We look among 13 crystals that contain niobium for one whose maximum zone-centre phonon frequency without LO shift is 646.58 cm⁻¹, to within 20.00 cm⁻¹. Each candidate is calculated separately with PBEsol in VASP 6.6.1. For each candidate we already have the mean atomic mass:

| candidate | structure | mean atomic mass (u) |
|---|---|---|
| Ti2NbGe6 | C222 | 69.38 |
| ScNbO4 | P2/c | 33.64 |
| NbAl3Ni2 | P4/mmm | 48.54 |
| NbAlRhRu | P4mm | 80.97 |
| TiNbAlC | P-6m2 | 44.94 |
| Nb2Cr2CN | P4mm | 52.64 |
| KCaZrNbO6 | F-43m | 35.93 |
| TiNb3Al2Ru6 | P-3m1 | 82.25 |
| NbPbO3 | cubic perovskite | 69.62 |
| TiNb2N3 | I4/mmm | 45.95 |
| Ti2NbWO8 | Immm | 41.71 |
| Nb2AsP | Imm2 | 72.93 |
| SrNbO3 | cubic perovskite | 45.70 |

For crystals that contain niobium, earlier results point one way: a higher mean atomic mass mostly comes with a lower maximum zone-centre phonon frequency without LO shift. The choice of candidate follows this.

Starting with TiNb2N3, we get a maximum zone-centre phonon frequency without LO shift of 594.22 cm⁻¹.

The value falls short. A lower mean atomic mass should help, so Ti2NbWO8, at 41.71 u. It gives 681.89 cm⁻¹.

A linear estimate puts the required mean atomic mass at about 43.42 u. Among the remaining crystals TiNbAlC, at 44.94 u, is nearest. Its result is 659.20 cm⁻¹.

This is the crystal that was sought, with a value matching 646.58 cm⁻¹.